# Matching a chosen Debye temperature within crystals that contain niobium

Aim: among 13 crystals that contain niobium, find one with a Debye temperature of 718.8 K, within 20.0 K. Candidates are calculated one by one with PBEsol in VASP.

Earlier calculations give the volume per atom of each candidate, as listed below.

| candidate | volume per atom (Å³) |
|---|---|
| NbW2 (I4/mmm) | 16.23 |
| NbPt (Pmma) | 15.87 |
| Nb4Co4SiGe3 (P-43m) | 14.81 |
| Ba2NbO4 (I4/mmm) | 15.69 |
| YNb (WC type) | 22.48 |
| Nb3Cu (Cmmm) | 16.04 |
| Ba2LaNbO6 (C2/m) | 15.80 |
| TiNbAl6 (C2/m) | 15.62 |
| Nb3W (Fm-3m) | 16.89 |
| LiNbCl6 (R-3) | 23.19 |
| TiNb3CN3 (R3m) | 10.37 |
| Nb2RuC (P6_3/mmc) | 13.52 |
| Hf3NbB8 (P6/mmm) | 9.56 |

Earlier results for crystals that contain niobium show that those with a larger volume per atom mostly have a lower Debye temperature. This guides the choice here, though the rule is drawn from crystals that contain niobium only.

1. For LiNbCl6, the first candidate, the Debye temperature is 223.9 K.
2. The result falls short. Choosing a smaller volume per atom leads to Nb2RuC (13.52 Å³), which gives 432.7 K.
3. Since the value is too low, Hf3NbB8 is chosen for its smaller volume per atom of 9.56 Å³. Its result is 747.2 K.
4. A straight line through the last two results puts the target at a volume per atom of about 9.92 Å³. Of those left, TiNb3CN3 comes nearest (10.37 Å³) and gives 723.8 K.

This is the crystal that was looked for, so the search ends here.